# Ba2HgB2O6 (R-3m) and the pressure needed for a target lattice parameter c

We look for the pressure that brings the lattice parameter c of Ba2HgB2O6 (R-3m) to 17.6943 Å, within 0.0800 Å, using PBE calculations in Quantum ESPRESSO 7.5. Each candidate setting must come from this list: 0, 4, 8 and 12 GPa.

A first calculation at 12 GPa yields 16.6958 Å.

So far the result is too low, and physics points the way: pressure usually shortens the lattice parameters. The search therefore tries 8 GPa and obtains 17.1365 Å.

A linear estimate from the last two results points to about 2.9 GPa. We run the closest setting, 4 GPa, and get 17.6717 Å.

This result lies close enough to the target of 17.6943 Å, and the search ends after three runs.